The task is to find, among 12 crystals of three elements, one whose band gap is 1.83 eV to within 0.10 eV. Each candidate is calculated separately with LDA in VASP 6.6.1. All crystal structures had first been relaxed with r2SCAN, and the calculations start from these. Below, each candidate is listed with its mean atomic mass, which is known beforehand.

| candidate | mean atomic mass (u) |
|---|---|
| SrMgC4 (Cmmm) | 26.7 |
| LaCo2Ge2 (I4/mmm) | 80.4 |
| YAuO2 (R-3m) | 79.5 |
| Li3PO4 (Pnma) | 14.5 |
| HfSi4C5 (I-4) | 35.1 |
| SrGa3Pd (Cmcm) | 80.6 |
| Si2SnO6 (C2) | 30.1 |
| Ga3AsN2 (Cmc2_1) | 52.0 |
| Cd2SeS (R-3m) | 84.0 |
| Ba3PdO4 (I4/mmm) | 72.8 |
| TiSi3O8 (C2/m) | 21.7 |
| Sn2CS (P6_3/mmc) | 70.4 |

The choice is guided by earlier results for crystals of three elements, in which a higher mean atomic mass mostly comes with a smaller band gap.

First, Cd2SeS is calculated. The result is 0.00 eV. To bring the value up, we pick a crystal whose mean atomic mass is lower: Sn2CS, at 70.4 u. The result is 0.00 eV. This is too low, so the next candidate should have a lower mean atomic mass: HfSi4C5, with 35.1 u. It gives 1.76 eV. Its value matches the target of 1.83 eV within the tolerance, and the search stops after three runs.